## Screening of sheets that contain germanium for a target electron affinity

Among 8 sheets that contain germanium, a crystal with an electron affinity of 4.32 eV ± 0.06 eV is sought. Candidates are calculated one by one with LDA in SIESTA. Structures: relaxed with PBE+D3(BJ) prior to the calculations reported here.

The candidates and their band gap, taken from earlier calculations:

```
candidate          form  band gap (eV)
GeP            3 layers           0.52
SiGe5P6    single layer           1.62
GePbAs2        2 layers           0.15
GeSn2Se6       2 layers           0.31
GeSn3Se7S      2 layers           0.30
SiGe2P3    single layer           1.72
GaGeTe     single layer           0.84
CrGeTe3        2 layers           0.22
```

In earlier results for sheets that contain germanium, band gap and electron affinity mostly move in opposite directions, with a larger band gap corresponding to a smaller electron affinity. Candidates are chosen accordingly.

The search begins with GeSn2Se6, for which the calculated electron affinity is 5.80 eV. This is too high, so a crystal with a larger band gap is next: SiGe5P6, with a band gap of 1.62 eV. It gives 4.18 eV. This is too low, so a crystal with a smaller band gap is next: GaGeTe, with a band gap of 0.84 eV. It gives 4.25 eV. Too low. Moving to a smaller band gap, GeP (0.52 eV) is calculated next and gives 4.32 eV. With a deviation from 4.32 eV inside the tolerance, this crystal is the one sought.